Adjustment of biaxial strain in the (001) plane to set the minimum direct gap of ZnSe (zinc blende)

At which biaxial strain in the (001) plane does the minimum direct gap of ZnSe (zinc blende) come to 1.178 eV, within 0.009 eV? Runs with PBEsol in ABINIT were made to find out. The set of settings was fixed in advance at 0, +0.75, +1.5 and +2.25 %, so runs could be made at these values only.

The first run, at 0 %, gave 1.238 eV. With the first run already at the end of the available settings and its result too high, only one side was left to search. The run at +1.5 % followed and gave 1.111 eV.

A linear estimate from the last two runs put the target at about +0.71 %. The run was made at +0.75 %, the nearest available, and gave 1.173 eV. With this the target was reached within the tolerance. The search took three runs in total.